## On the strain along [100] under uniaxial stress required for a prescribed volume per atom of Zr2CN (P4/mmm)

This section determines the strain along [100] under uniaxial stress at which the volume per atom of Zr2CN (P4/mmm) equals 12.327 Å³ to within 0.010 Å³, using PBEsol calculations in the unnamed plane-wave code. Calculations can be carried out only at 0, +0.75, +1.5 and +2.25 %.

The first run, at 0 %, gives 12.256 Å³.
The current value is too low. It is known that stretching a crystal usually gives it more volume. The search therefore moves to +1.5 %, which yields 12.357 Å³.
A straight line through the last two runs reaches the target at about +1.05 %. The nearest available setting, +0.75 %, gives 12.307 Å³.
The available settings do not include one that reaches 12.327 Å³ within the tolerance. The results for the neighbouring settings +0.75 % and +1.5 % lie on either side of it, with +0.75 % the closer at 12.307 Å³. Linear interpolation between these results gives about +1.05 %.

The table below lists every run from the preceding description, ordered by time of execution.

<table>
<tr><th>strain (%)</th><th>volume per atom (Å³)</th></tr>
<tr><td>0</td><td>12.256</td></tr>
<tr><td>1.5</td><td>12.357</td></tr>
<tr><td>0.75</td><td>12.307</td></tr>
</table>